# Determination of the share of Sn replaced by Se that sets the lattice parameter c of SnS2 (P6_3mc)

This section determines the share of Sn replaced by Se for which SnS2 (P6_3mc) has a lattice parameter c of 11.8426 Å, with a tolerance of 0.0020 Å. The calculations were done with UPET 0.3.1 at the PET-MAD-S 1.6+D3(BJ) level. Only the settings 0, 5.56, 12.5 and 25 % can be run.

At 25 %, the calculated value is 11.7432 Å. The first run used a setting at one end of the range, and its result was too low. Only settings on one side of it remain, so 5.56 % is run next. It gives 11.8431 Å. This meets the target of 11.8426 Å within the tolerance, and the search stops here. An interpolation between the runs places the exact value of 11.8426 Å near 5.66 %.